**Finding the strain along [100] under uniaxial stress at which V2MoO8 (Cmm2) has the desired minimum direct gap**

Runs with vdW-DF-cx in VASP 6.6.1 were used to locate the strain along [100] under uniaxial stress at which the minimum direct gap of V2MoO8 (Cmm2) equals 1.439 eV to within 0.006 eV. These runs start from structures that had already been relaxed with r2SCAN. The set of possible settings is fixed: -1, 0, +1 and +2 %.

The first run is at 0 % and gives 1.394 eV. The result lies below the target, so a second point is needed to find the direction. At -1 % the value is 1.442 eV.

That result is within the tolerance of the target, which ends the search. Between the calculated points, 1.439 eV would be hit at about -0.94 %.